The question for Al2AsP (R3m) is which biaxial strain in the (11-20) plane puts its volume per atom at 21.58 Å³, allowing 0.05 Å³ either way. We find out with PBE+D4 calculations in CP2K 2026.2. The settings available for the runs were -3.6, -2.4, -1.2 and 0 %, and no others.

At −1.2 %, the first calculation gives 21.19 Å³.

The value so far is too low. Since stretching a crystal usually gives it more volume, the next setting should lie on the side that corrects this, so we try 0 %, which gives 21.55 Å³.

That meets the target: at 0 % the value is 21.55 Å³, after two runs in total.